At which biaxial strain in the (0001) plane does GaInS2 (P6_3mc) have a mean nearest-neighbour distance of 2.4257 Å? We accept a deviation of 0.0020 Å. The calculations use PBE+D3(BJ) in VASP 6.6.1. The available settings are -1.5, 0, +1.5 and +3 %. No other values can be used.

Run 1 is at 0 %. We get 2.4413 Å.

The current value is too high. Because stretching a crystal usually moves its atoms apart, the next setting is -1.5 %. This run gives 2.4270 Å. The result is within the tolerance. The search is done.